## Candidates among crystals that contain vanadium for a specified formation energy

Question: which of 11 crystals that contain vanadium reaches a formation energy of -0.43 eV/atom, within 0.06 eV/atom? I compute candidates one by one using mBEEF in VASP. Earlier calculations supply the following volumes per atom for the candidates.

```
candidate  structure  volume per atom (Å³)
ZrHf2VN4        P3m1                  10.8
Ti2VC3         P-3m1                   9.6
VRe        CsCl type                  13.5
VMo        CsCl type                  14.1
VCr        CsCl type                  11.9
NbVMo2        P4/mmm                  15.3
Nb4VC2N3       P-6m2                  10.5
VIrO4           Cmmm                  10.3
HfVO4        P-42_1m                  11.1
VNi4Mo          Pmmm                  11.5
VMo3            Immm                  14.8
```

Earlier results for crystals that contain vanadium show that those with a larger volume per atom mostly have a higher formation energy. I use this to guide the choice.

First, VIrO4: -1.70 eV/atom. The result is below the target. Next is VRe, whose volume per atom is larger at 13.5 Å³. It gives -0.44 eV/atom. This crystal fits the requirement. Search complete.